At which pressure does the mean nearest-neighbour distance of TiNiGe (half-Heusler) reach 2.4354 Å, within 0.0030 Å? This is determined here through r2SCAN calculations in GPAW 26.7.0. The admissible settings are limited to 0, 3, 6 and 12 GPa.

The first run, at 12 GPa, gives 2.3818 Å.
At this stage the result is too low. It is known that pressure usually brings the atoms closer together. The search therefore moves to 6 GPa, where the value is 2.4057 Å.
A straight line through the last two runs reaches the target at about −1.5 GPa. The nearest available setting, 0 GPa, gives 2.4334 Å.
This lies within the tolerance, and the search ends here.

For reference, every run from the preceding account is given below in the sequence in which it was made.

```json
[
  {"pressure (GPa)": 12, "mean nearest-neighbour distance (Å)": 2.3818},
  {"pressure (GPa)": 6, "mean nearest-neighbour distance (Å)": 2.4057},
  {"pressure (GPa)": 0, "mean nearest-neighbour distance (Å)": 2.4334}
]
```